At what biaxial strain in the (0001) plane does the strain normal to the plane of Al5GaAs3P3 (P3m1) reach −0.906 %, within 0.100 %? Calculations with r2SCAN in the unnamed plane-wave code answer this. Calculations can be done for -2, -1, +1 and +2 % and for no other setting.

A first calculation at −1 % gives 0.491 %.
The result is too high, and a crystal that is stretched in a plane usually gets thinner across it. So +1 % is the next setting. It yields −0.473 %.
A straight line through the last two results points to +1.9 %. The nearest setting we can use is +2 %. It gives −0.926 %.
Close enough to the target of −0.906 %. The search ends after three runs.